## Searching crystals that contain antimony for a wanted volume per atom

Of 14 crystals that contain antimony, I want the one whose volume per atom is 23.958 Å³, within 0.500 Å³. Calculations with PBE in Quantum ESPRESSO are done for one candidate at a time. Each candidate's mean atomic mass is already available and appears in the table below.

```
candidate,mean atomic mass (u)
GeSb2S4 (I-4m2),63
Al2SbP (P3m1),52
SrZnSbF (P4/nmm),73
GaSb (zinc blende),96
Sc5FeSb3 (P6_3/mcm),72
Al4SbAs2P (Pmm2),51
AlGa2SbAs2 (Cm),73
In5Sb3As2 (I-4m2),109
CaIn2SbP (P6_3mc),84
SbF3 (Fm-3m),45
Ga3InSb3As (R3m),96
Ca2SbF (R-3m),55
AlB2SbP2 (P3m1),39
AlGa3Sb3P (Cm),79
```

For crystals that contain antimony, earlier results suggest that a higher mean atomic mass mostly goes with a larger volume per atom, and the choice of candidates follows this.

AlGa2SbAs2 is calculated first and gives 25.623 Å³.

Above target. The next choice is GeSb2S4, with a lower mean atomic mass of 63 u, giving 23.558 Å³.

So this is the crystal that fits the target of 23.958 Å³. The search ends after two runs.